Target: a volume per atom of 16.71 Å³ (within 0.01 Å³) for Mg2Ni (P6_222). The strain along [0001] under uniaxial stress is varied and each setting is calculated with PET-OMat-S in UPET. The entries for this crystal cover -3, -2, -1 and 0 % and no other settings.

A first calculation at -2 % yields 16.80 Å³.

The value so far is too high. Since stretching a crystal usually gives it more volume, the next run uses -3 %, which gives 16.71 Å³. This satisfies the tolerance. No more settings are tried.